## Finding a specified Debye temperature among crystals of four elements

We look for a crystal among 15 crystals of four elements whose Debye temperature is 577 K, to within 20 K. Each candidate is calculated separately with PET-MAD-S 1.6, using UPET 0.3.1. We begin from values obtained in earlier calculations. The volume per atom of each candidate is shown below.

```json
[
  {"candidate": "Ac4LiHgGe2", "structure": "R-3m", "volume per atom (Å³)": 30.4},
  {"candidate": "AlInSbP", "structure": "P3m1", "volume per atom (Å³)": 27.2},
  {"candidate": "Ge4Sn2Pb3C", "structure": "R3m", "volume per atom (Å³)": 28.2},
  {"candidate": "Al2GaIn2As5", "structure": "R3m", "volume per atom (Å³)": 25.1},
  {"candidate": "HfSi3Ge2C2", "structure": "Cmm2", "volume per atom (Å³)": 16.0},
  {"candidate": "HfNbCN", "structure": "P4/mmm", "volume per atom (Å³)": 11.5},
  {"candidate": "ZrHfTi2N4", "structure": "Pmm2", "volume per atom (Å³)": 10.7},
  {"candidate": "CdHgSeS", "structure": "Pmm2", "volume per atom (Å³)": 27.5},
  {"candidate": "Nb2Mo2Si7Ge", "structure": "P4mm", "volume per atom (Å³)": 14.1},
  {"candidate": "Mg3Cd3Te5Se", "structure": "P3m1", "volume per atom (Å³)": 33.4},
  {"candidate": "AlGaIn2Sb4", "structure": "Pmm2", "volume per atom (Å³)": 32.0},
  {"candidate": "InB5Sb4As2", "structure": "P3m1", "volume per atom (Å³)": 18.7},
  {"candidate": "CuGePF", "structure": "P4/mmm", "volume per atom (Å³)": 14.9},
  {"candidate": "TiTa2NbC4", "structure": "C2/m", "volume per atom (Å³)": 10.9},
  {"candidate": "Zn3Cd2TeSe4", "structure": "Imm2", "volume per atom (Å³)": 26.2}
]
```

The choice is guided by earlier results for crystals of four elements. In those, crystals with a larger volume per atom mostly show a lower Debye temperature.

1. We start with HfSi3Ge2C2 and obtain a Debye temperature of 349 K.
2. That is too low, so a crystal with a smaller volume per atom is next: ZrHfTi2N4, with a volume per atom of 10.7 Å³. It gives 701 K.
3. A straight line through the last two results puts the target at a volume per atom of about 12.6 Å³. Of the remaining candidates, HfNbCN (11.5 Å³) comes nearest. It gives 544 K.
4. Too low. The next candidate should have a smaller volume per atom, so we take TiTa2NbC4, whose volume per atom is 10.9 Å³. Result: 591 K.

Hence this crystal is the one we set out to find, and the search ends.